### Finding the share of Sb replaced by P at which AlSb (zinc blende) reaches the wanted effective hole mass

At which share of Sb replaced by P does the effective hole mass of AlSb (zinc blende) come to 0.280 mₑ, within 0.009 mₑ? We answer this with r2SCAN calculations in VASP. Only the settings 0, 25, 50, 75 and 100 % are available for runs.

At 100 %, the first run gives 0.363 mₑ. Since the first run, at an extreme setting, came out too high, settings on only one side are left. Next: 75 %, giving 0.303 mₑ.

Still short of the target after a step in the right direction. The next run, at 50 %, gives 0.259 mₑ. Neither 50 % nor 75 %, adjacent among the available settings, comes within tolerance of the target, although 0.280 mₑ lies between their results. The nearer one is 50 % (0.259 mₑ). Interpolating linearly, the target would be reached at about 62 %.